The aim is to locate the share of Ge replaced by Si for which GeO2 (Pbcn) has a band gap of 5.47 eV, accurate to 0.20 eV, and VASP 6.6.1 calculations at the HSE06 level serve this purpose. All crystals were first relaxed at the r2SCAN level, and these structures were then used throughout. It should be kept in mind that the available settings are limited to 0, 25, 50, 75 and 100 %.

At 100 %, the initial calculation yields 7.84 eV. A value that is too high at the very end of the range leaves only the settings on one side to be tried, and the search accordingly moved to 75 %, where the result was 6.38 eV. The last two results, joined by a straight line, point to a setting of about 59 %. The nearest one, 50 %, gives 5.44 eV. This lies within the tolerance, and the search ended there.